## Finding the biaxial strain in the (001) plane that gives Al2Ga2SiO8 (Cm) a chosen volume per atom

Which biaxial strain in the (001) plane gives Al2Ga2SiO8 (Cm) a volume per atom of 10.207 Å³? A deviation of up to 0.020 Å³ is accepted. The volume per atom is calculated with r2SCAN in VASP. Only -0.75, 0, +0.75 and +1.5 % are open to calculation.

A first calculation at 0 % gives 10.012 Å³. The result is too low, and stretching a crystal usually gives it more volume. So +1.5 % is the next setting. It yields 10.220 Å³. Close enough to the target of 10.207 Å³. The search ends after two runs.